At which biaxial strain in the (001) plane does the Sommerfeld coefficient of Co2NiPt (P4/mmm) reach 23.414 mJ/(K²·mol of atoms), give or take 0.080 mJ/(K²·mol of atoms)? Calculations with PBEsol+DMFT in w2dynamics 1.1.5 on the bands of Quantum ESPRESSO 7.5 can answer that. Before these calculations, the structures had been relaxed with PBEsol. The calculations assume a paramagnet at 600 K. Only -2.4, -1.6, -0.8 and 0 % are available as settings for the runs.

We start at 0 % and get 25.090 mJ/(K²·mol of atoms). The opening run sat at one end of the range of settings, and its value was too high. With only one direction left to explore, we move to -1.6 %, which produces 24.006 mJ/(K²·mol of atoms). A straight line through the last two runs reaches the target at about -2.47 %. The nearest available setting is -2.4 %, which gives 23.411 mJ/(K²·mol of atoms). This is close enough to the target of 23.414 mJ/(K²·mol of atoms), and the search stops.